## Finding the biaxial strain in the (0001) plane that gives CaMg2N2 (P-3m1) a chosen mean nearest-neighbour distance

The aim is to find the biaxial strain in the (0001) plane that brings the mean nearest-neighbour distance of CaMg2N2 (P-3m1) to 2.178 Å within 0.002 Å. We calculate this with PET-OMat-S+D3(BJ) in UPET. We compute this quantity only at -2.4, -1.6, -0.8 and 0 %.

At 0 %, the calculation yields 2.204 Å. The value so far is too high. Since stretching a crystal usually moves its atoms apart, the next run uses -1.6 %, which gives 2.177 Å. This run satisfies the tolerance and completes the search.